The task is to find the pressure at which Cr2Al (I4/mmm) has a density of 6.07 g/cm³, to within 0.01 g/cm³. Calculations with r2SCAN, performed in VASP 6.6.1, provide the answer. The setup permits calculations at 0, 2, 4 and 6 GPa, and no other values can be chosen.

The run at 0 GPa serves as a starting point and gives 5.90 g/cm³. The value obtained so far is too low. Since pressure raises the density, the next run uses 4 GPa, which gives 6.02 g/cm³.

The last two runs suggest, by a linear estimate, a setting of about 5.7 GPa. The closest one available is 6 GPa, and it yields 6.07 g/cm³. This agrees with the target of 6.07 g/cm³ within the tolerance, which concludes the search after three runs.